**Looking among crystals that contain carbon for a given bulk modulus**

The question is which of 10 crystals that contain carbon has a bulk modulus of 192.7 GPa, within 6.0 GPa. We calculate the bulk modulus one candidate at a time, with PET-MAD-S 1.6 in UPET 0.3.1.

Before choosing, we list the formation energy of each candidate, which earlier calculations have already provided.

| candidate | structure | formation energy (eV/atom) |
|---|---|---|
| TaNbC2 | P321 | -0.30 |
| Ti5WC3 | Cm | -0.71 |
| Ti2NbMoC4 | P2/m | -0.72 |
| Hf2MoCN2 | P3m1 | -1.27 |
| Si3SnC4 | P-43m | 0.03 |
| Si5C | P3m1 | 0.26 |
| TaWC | P3m1 | -0.39 |
| Zr3HfSi4C8 | Cm | -0.17 |
| Ge7C | Amm2 | 0.40 |
| Ta3VC2 | P3m1 | -0.66 |

Earlier results for crystals that contain carbon show that those with a higher formation energy mostly have a lower bulk modulus, and this guides the choice.

The search begins with TaNbC2, whose bulk modulus turns out to be 265.6 GPa.

We are above the target, so we move to a higher formation energy and take Si5C (0.26 eV/atom). The result is 105.5 GPa.

If we draw a straight line through the last two results, the target falls at a formation energy of roughly -0.05 eV/atom. The closest candidate left is Si3SnC4, at 0.03 eV/atom, which yields 191.1 GPa.

That matches the target of 192.7 GPa, so this crystal is the one sought.